Task: find the biaxial strain in the (0001) plane at which the mean nearest-neighbour distance of Al2O3 (R-3c) reached 1.8544 Å, within 0.0008 Å. Calculations were run with LDA in SIESTA 5.4.2. The runs were limited to -0.5, 0, +0.5 and +1 %. No other settings were possible.

Started at 0 %. Result: 1.8432 Å. Result too low. Because stretching a crystal usually moves its atoms apart, the search moved to +1 %, which returned 1.8544 Å. The result lay within the tolerance, so the search stopped there.